This section searches 12 crystals of space group P2/m for one with a Young's modulus of 93.00 GPa, to within 9.00 GPa. Candidates are calculated one at a time with PET-OMat-S in UPET 0.3.1. For each candidate, the mean nearest-neighbour distance is already known from earlier calculations. These values are listed below.

| candidate | mean nearest-neighbour distance (Å) |
|---|---|
| TiTa2VB4 | 2.2229 |
| Al5Co | 2.6155 |
| NiPdRu2Si8 | 2.4055 |
| TiNb5Co8Ag2 | 2.5136 |
| Fe3Co3Ni2 | 2.4910 |
| Fe2NiPt | 2.5976 |
| Y4Sc3AlN8 | 2.2972 |
| HfNb5 | 2.8386 |
| Co2CuAgSn4 | 2.5992 |
| FeReS4 | 2.2738 |
| CoNi2RuSi8 | 2.3433 |
| CrRuB8 | 1.8158 |

Earlier results for crystals of space group P2/m indicate that a larger mean nearest-neighbour distance mostly goes together with a lower Young's modulus. The choice of candidates was based on this.

Starting with CoNi2RuSi8, the calculated Young's modulus is 109.86 GPa.

As this is above the target, the next candidate is NiPdRu2Si8, whose mean nearest-neighbour distance of 2.4055 Å is larger. Its calculation yields 98.17 GPa.

This crystal therefore meets the target of 93.00 GPa, and no further candidates need to be examined.